Goal: find the pressure that brings the melting point of LiAl (Fd-3m) to 1105 K within 40 K, using r2SCAN calculations in VASP. A machine-learned potential gave a first melting point, which was then corrected to r2SCAN. For this check, calculations are possible at 0, 4, 8 and 12 GPa only, and I cannot add intermediate settings.

A first calculation at 8 GPa yields 1323 K. The value is above the target. With only one point I cannot tell which way to move, so I ran a second calculation at 0 GPa, which gives 989 K. From the last two runs, a linear estimate points to about 2.8 GPa, so I chose 4 GPa as the nearest available setting. It gives 1211 K. I have to report that none of the settings fits. 0 GPa and 4 GPa are neighbours and bracket 1105 K, but both are outside tolerance. Of the two, 4 GPa is closer at 1211 K. A linear estimate between them gives about 2.1 GPa.